A search through crystals that contain oxygen for a given density

The task is to pick out, among 12 crystals that contain oxygen, one with a density of 2.922 g/cm³, within 0.100 g/cm³. Each candidate is calculated in turn with PET-OMat-S in UPET.

The table below lists the mean atomic mass of each candidate, which is already known.

```
candidate	mean atomic mass (u)
ZrCo2WO8 (Amm2)	43
HfTiO4 (P-42_1m)	48
TaFeO4 (I-4m2)	50
BaSrVSbO6 (F-43m)	49
WPO5 (P4/nmm)	42
HfV3O8 (Pmmm)	38
Li2FeO3 (Cmc2_1)	20
LaYO3 (Pnma)	55
KScHf2O6 (P4/mmm)	54
CrCo2CuO4 (C2/m)	37
W3MoO12 (P4/mmm)	52
NaCrO2 (R-3m)	27
```

Among crystals that contain oxygen, the mean atomic mass and the density tend to rise together in earlier results, so a higher mean atomic mass points to a higher density. This helps decide where to look.

The calculation begins with NaCrO2 and returns 4.131 g/cm³. The value lies above the target. A lower mean atomic mass is needed, and Li2FeO3, with 20 u, gives 2.925 g/cm³. This result is close enough to the target of 2.922 g/cm³, which makes this crystal the one sought.